**Tuning the density of AgAu2Pt3 (C2) through the biaxial strain in the (001) plane**

The task is to find the biaxial strain in the (001) plane at which AgAu2Pt3 (C2) has a density of 17.82 g/cm³, within 0.02 g/cm³. Calculations with SevenNet-0, run in SevenNet, provide the answer. The available runs cover -0.8, 0, +0.8 and +1.6 % and nothing in between.

A first run at 0 % returns 17.93 g/cm³. It is known that stretching a crystal usually lowers its density. With the current value too high, the search moves to +1.6 % and obtains 17.72 g/cm³. A straight line through the last two runs reaches the target at about +0.84 %. The nearest available setting is +0.8 %, which gives 17.83 g/cm³. At +0.8 %, with 17.83 g/cm³, the target of 17.82 g/cm³ is met. The search took three runs.